Sought: which of 12 crystals that contain tantalum has a density of states near the Fermi level of 0.432 states/eV per atom, within 0.020 states/eV per atom. The density of states near the Fermi level is calculated with r2SCAN in the unnamed plane-wave code, one candidate at a time.

Earlier calculations give the following values of mean nearest-neighbour distance for the candidates.

```
candidate           mean nearest-neighbour distance (Å)
TaWC2 (P-3m1)                                     2.226
TiTaN2 (P-3m1)                                    2.169
Ta2SiC (Pmc2_1)                                   2.225
TiTaVAl5 (P4/mmm)                                 2.735
LaMg2TaO6 (P4/mmm)                                2.205
Ta2PtW (P4/mmm)                                   2.792
Ta2MoN3 (P-6m2)                                   2.207
TaWSi2C4 (P3m1)                                   1.945
TaAlCoRh (P4mm)                                   2.541
TaW2 (CdI2 type)                                  2.766
Ti2TaNbRu4 (Pmmm)                                 2.672
TaPt3 (Cu3Au type)                                2.808
```

Among crystals that contain tantalum, a larger mean nearest-neighbour distance has mostly gone with a higher density of states near the Fermi level in earlier results. The choice is guided by this.

A first calculation, for Ta2PtW, gives 0.733 states/eV per atom.

Above target, so the next candidate has a smaller mean nearest-neighbour distance: TaAlCoRh at 2.541 Å, giving 0.590 states/eV per atom.

A linear estimate from the last two results places the target near a mean nearest-neighbour distance of 2.264 Å. The closest remaining candidate, TaWC2 at 2.226 Å, gives 0.440 states/eV per atom.

This crystal is the one sought, and the search ends.